Among 12 crystals of space group P4mm, one with a maximum zone-centre phonon frequency without LO shift of 478.54 cm⁻¹ (tolerance 20.00 cm⁻¹) is sought. The maximum zone-centre phonon frequency without LO shift is calculated candidate by candidate using PBEsol in VASP.

Each candidate's mean nearest-neighbour distance is already known from earlier work and is given in the table below.

```
candidate   mean nearest-neighbour distance (Å)
CsY2AsC                                  2.7075
Na2Mg2SbP                                2.8047
TaAlNiRu                                 2.5745
YScGa2N4                                 2.0293
Na2Cu2TeSe                               2.7184
TiAlCoIr                                 2.5370
Y2ScInN4                                 2.2766
Na2Zn2SeC                                2.4480
Y2ScAlN4                                 2.1217
Y2ScGaN4                                 2.1602
CaTaNO2                                  2.0322
IrRuSiGe                                 2.5383
```

For crystals of space group P4mm, previous results suggest that the maximum zone-centre phonon frequency without LO shift is mostly lower when the mean nearest-neighbour distance is larger, and the candidates are chosen with this in mind. The first candidate is Y2ScAlN4, with a maximum zone-centre phonon frequency without LO shift of 786.10 cm⁻¹. Since this lies above the target, the next candidate is TiAlCoIr, with a larger mean nearest-neighbour distance of 2.5370 Å. It gives 417.29 cm⁻¹. On a linear estimate, the target corresponds to a mean nearest-neighbour distance near 2.4680 Å. Among the remaining crystals Na2Zn2SeC is closest, at 2.4480 Å, and its result is 488.26 cm⁻¹. With this result the crystal sought has been found, and the search ends.